The aim is to identify, among 10 crystals that contain hafnium, one with a formation energy of −1.49 eV/atom within 0.10 eV/atom. The candidates are calculated one after the other with PBEsol in GPAW.

Earlier calculations provide the mean nearest-neighbour distance for every candidate. These values are collected in the following table.

| candidate | structure | mean nearest-neighbour distance (Å) |
|---|---|---|
| CeHfO4 | P4/nmm | 2.247 |
| ZrHfN2 | P-3m1 | 2.280 |
| HfS2 | Pca2_1 | 2.509 |
| ZrHf2O6 | C222 | 1.947 |
| SrCaHf2O6 | P4/mmm | 2.214 |
| Hf3P4 | C2/m | 2.560 |
| CeHfO4 | P4/mmm | 2.234 |
| HfTi2TaSi4 | Pmmm | 2.594 |
| BaSrHfSnO6 | P2/m | 2.200 |
| ZrHf2TiO8 | I-42m | 1.979 |

Among crystals that contain hafnium, earlier results indicate that the formation energy is mostly higher where the mean nearest-neighbour distance is larger. The candidates are selected with this in mind. As the first candidate, CeHfO4 (P4/nmm) is taken. Its formation energy comes out as −3.45 eV/atom. The value is too low. The next candidate is therefore HfTi2TaSi4, whose mean nearest-neighbour distance is larger, at 2.594 Å, and for which −0.49 eV/atom is obtained. A straight line through the last two points meets the target at a mean nearest-neighbour distance of about 2.477 Å. The candidate nearest to this among those left is HfS2 (2.509 Å), which gives −1.51 eV/atom. The result lies within the tolerance of the target, so this is the crystal that was looked for, and the search is concluded after three runs.